### Searching crystals of space group Cm for a target minimum direct gap

The target is a minimum direct gap of 1.654 eV with a tolerance of 0.060 eV, among 12 crystals of space group Cm. Calculations use HSE06@PBE in GPAW 26.7.0, one candidate at a time. The crystal structures had been relaxed with r2SCAN+D3(BJ) before these calculations. The table lists the known mean atomic mass of every candidate.

| candidate | mean atomic mass (u) |
|---|---|
| WMoSe3S | 91.46 |
| HfSn2SeS5 | 72.80 |
| PtSn3Se2S6 | 75.13 |
| Sb4Te3Se3 | 110.68 |
| W4Te3Se5 | 126.08 |
| Ga6TeSe5 | 78.40 |
| In8Te2Se3S3 | 94.18 |
| In4TeSeS2 | 91.25 |
| In2SeS | 85.17 |
| Ga6Se5S | 70.44 |
| BiSbTe2Se | 132.98 |
| Mg4I5Br3 | 80.95 |

Earlier results for crystals of space group Cm show that those with a higher mean atomic mass mostly have a smaller minimum direct gap. This guides the choice.

1. The first calculation, for In8Te2Se3S3, gives a minimum direct gap of 1.001 eV.
2. To raise the value, the next choice has a lower mean atomic mass: In2SeS, with 85.17 u, giving 2.068 eV.
3. By a linear estimate, the target corresponds to a mean atomic mass of about 88.67 u. The next candidate is In4TeSeS2, nearest at 91.25 u, which gives 1.203 eV.

The search is complete without a hit. Its guiding rule, applied to the results, places the mean atomic mass of the wanted crystal between 85.17 u and 91.25 u. All untried candidates fall outside this window. The closest value, 2.068 eV, was found for In2SeS.